Finding a target band gap among crystals of space group P6_3mc

The aim is to find, among 12 crystals of space group P6_3mc, one with a band gap of 6.790 eV, to within 0.200 eV. Candidates are calculated one after another with HSE06@PBE, using GPAW. These values rest on structures relaxed earlier with PBE. Each candidate's mean atomic mass is known beforehand:

```
candidate  mean atomic mass (u)
ZnSe                      72.18
ZnTe                      96.49
NbTlC2                    80.33
Be2HgS3                   52.47
MgCd2Te3                 105.32
ZrSiO4                    30.55
CaHClO                    23.13
Mg3ZnTe4                  81.09
ZnS                       48.72
PH4F                       9.00
ZnO                       40.69
MgSe                      51.64
```

To choose among the candidates, we use what earlier results show for crystals of space group P6_3mc: a higher mean atomic mass mostly comes with a smaller band gap.

We start with ZnS. Its band gap comes out as 3.170 eV. Since the value lies below the target, we take PH4F, whose mean atomic mass is lower at 9.00 u. Its result is 7.191 eV. From the last two results, a straight line meets the target at a mean atomic mass of roughly 12.96 u. Among those left, CaHClO is nearest with 23.13 u, and its result is 6.678 eV. That matches the target 6.790 eV within the tolerance, and the search ends after three runs.